Target: a volume per atom of 17.09 Å³ ± 0.01 Å³ for NbMoS4 (P-6m2), by adjusting the strain along [1-100] under uniaxial stress. Calculations: GFN1-xTB, tblite. Runs are only possible at the settings -1, -0.5, 0, +0.5 and +1 %.

We start at 0 % and obtain 17.04 Å³. So far the result is too low. It is known that stretching a crystal usually gives it more volume, so +0.5 % is the next setting to try. It gives 17.09 Å³. This is within the tolerance, so the search ends.